On the biaxial strain in the (010) plane required for a prescribed density of GaAgSO (Pmm2)

The question addressed here is at which biaxial strain in the (010) plane the density of GaAgSO (Pmm2) reaches 5.660 g/cm³, within 0.010 g/cm³. It is answered by PET-MAD-S 1.6 calculations in UPET 0.3.1. The set of settings at which runs are possible is limited to -3.6, -2.4, -1.2 and 0 %.

The search begins at -2.4 %, where the value is 5.583 g/cm³. The current value is too low. It is known that stretching a crystal usually lowers its density. The search therefore moves to -3.6 %, which yields 5.663 g/cm³. This value meets the target of 5.660 g/cm³ within the tolerance, and no further run is needed. If the runs are interpolated, exactly 5.660 g/cm³ is reached at roughly -3.55 %.